### Finding the biaxial strain in the (001) plane that gives Al3In5AsP7 (Cm) a target volume per atom

I want the biaxial strain in the (001) plane at which the volume per atom of Al3In5AsP7 (Cm) reaches 24.07 Å³, within 0.05 Å³. I calculate it with GFN1-xTB in tblite 0.8.0. My choice is limited to -3, -1.5, 0, +1.5 and +3 %.

At 0 % the result is 24.37 Å³. So far the result is too high. I know that stretching a crystal usually gives it more volume. That points to -1.5 %, and there I got 24.10 Å³. That is within the tolerance, so I stop here.